Searching crystals of two elements for a target effective electron mass

Among 11 crystals of two elements, we look for one with an effective electron mass of 0.60 mₑ within 0.01 mₑ, calculating the effective electron mass with r2SCAN+rVV10 in VASP for one candidate at a time. The crystal structures come from an earlier relaxation with PBE+D3(BJ).

The following table shows the band gap of each candidate, taken from earlier calculations.

```
candidate,structure,band gap (eV)
WS2,R3m,1.00
GaS,P6_3/mmc,1.80
HfCl4,P2/c,4.37
AuI,P4_2/ncm,1.48
MoS2,P6_3/mmc,0.86
SnCl4,P2/c,2.72
Tl2O,R-3m,0.65
AuBr,P4_2/ncm,1.75
MoS2,R3m,0.85
Sc2Se3,R-3m,1.31
Ta2Se5,Pmmn,0.72
```

Earlier results establish a rule that holds for crystals of two elements: the band gap and the effective electron mass mostly rise together. This rule steers the search.

The search starts at Ta2Se5, whose effective electron mass is 0.55 mₑ. This is too low, so we turn to a crystal with a larger band gap: MoS2 (R3m), with 0.85 eV, which gives 0.60 mₑ. The value lies within the tolerance, so this is the crystal in question and no further candidates need checking.